Using SIESTA 5.4.2 with PBE, runs at several settings were made to find the biaxial strain in the (010) plane at which the maximum atomic spin moment of VWO4 (Cmmm) is 1.669 μB, within 0.005 μB. Only the settings -1, -0.5, 0, +0.5 and +1 % were available for the runs.

The search begins at +0.5 %, where the result is 1.690 μB.

This value is higher than the target, and to find out which way to go a second run was made at 0 %, which gives 1.669 μB.

This value is sufficiently close to the target, and so no further runs were needed.